# Search over pressure for a target band gap in H5C7 (P2_1)

We asked at which pressure the band gap of H5C7 (P2_1) reaches 2.93 eV, to within 0.02 eV, and answered this with MVS calculations in VASP 6.6.1. The geometries entering these calculations come from a prior relaxation with r2SCAN+D3(BJ). Runs could be performed only at 0, 1.5, 3 and 6 GPa.

The first run, at 0 GPa, gives 3.17 eV. Because the first run was made at an extreme setting and its value came out too high, the search can move in one direction only. With 1.5 GPa, the result is 3.00 eV. Moving in the same direction, but further, to 3 GPa, gives 2.88 eV. The search ends without a setting that satisfies the tolerance. Although the target of 2.93 eV falls between the results at 1.5 GPa and 3 GPa, both miss it by more than the tolerance. The nearer result is that of 3 GPa, at 2.88 eV, and interpolating linearly gives about 2.4 GPa.

To make the procedure easier to follow, the runs described above are listed here in the order they were made.

| pressure (GPa) | band gap (eV) |
|---|---|
| 0 | 3.17 |
| 1.5 | 3.00 |
| 3 | 2.88 |